I want to find the pressure at which LiBr (rock salt) has a lattice parameter a of 5.2994 Å, within 0.0500 Å. For this, I run PBEsol calculations in Quantum ESPRESSO 7.5. My calculations are restricted to the settings 0, 5, 10 and 15 GPa, so I cannot evaluate any value in between.

My first calculation is at 0 GPa, with a result of 5.4109 Å.

So far the value is too high. It is known that pressure usually shortens the lattice parameters. I therefore choose 5 GPa as the next setting and obtain 5.1815 Å.

Result of the search: no setting qualifies. The target of 5.2994 Å sits between the values from 0 GPa and 5 GPa, two neighbouring settings, and both miss the tolerance. The best I have is 0 GPa, at 5.4109 Å. A straight line through both results crosses 5.2994 Å at about 2.4 GPa.